Calculations with PET-MAD-S 1.6 in UPET, one candidate at a time, look for a Debye temperature of 332.93 K within 8.00 K among 11 crystals that contain potassium. Earlier calculations give the mean nearest-neighbour distance of each candidate:

```
candidate          mean nearest-neighbour distance (Å)
K2Pb2SbP (P3m1)                                   3.04
KSr2AsCl2 (P-6m2)                                 3.13
RbKAlAgF6 (F-43m)                                 2.11
K2Be2SbAs (P-6m2)                                 2.72
K2Sn2SbP (P3m1)                                   2.99
KTlTe (Pnma)                                      3.29
CsKICl (R3m)                                      3.38
CsKMg2F6 (Fm-3m)                                  2.22
KNaPdH4 (I-4m2)                                   1.95
Cs3KSe6 (Cm)                                      2.85
K2Na3Br5 (I4/mmm)                                 2.98
```

The search is guided by earlier results for crystals that contain potassium: where the mean nearest-neighbour distance is larger, the Debye temperature is mostly lower. First candidate: KSr2AsCl2, 206.09 K. Since the result falls short, the next pick has a smaller mean nearest-neighbour distance: K2Be2SbAs at 2.72 Å, yielding 330.43 K. Close enough to 332.93 K, so this is the crystal sought.